**Finding the biaxial strain in the (0001) plane that gives MgTe (wurtzite) the wanted density**

The question here is what biaxial strain in the (0001) plane brings the density of MgTe (wurtzite) to 3.723 g/cm³, to within 0.010 g/cm³. Calculations with PBE in GPAW answer it. The settings we could run are -2.4, -1.2, 0, +1.2 and +2.4 %. Nothing in between was computed.

The first calculation, at 0 %, gives 3.669 g/cm³.

The value so far is too low. Since stretching a crystal usually lowers its density, the next run goes to -1.2 %, which gives 3.721 g/cm³.

That meets the target of 3.723 g/cm³ within the tolerance. The search is finished.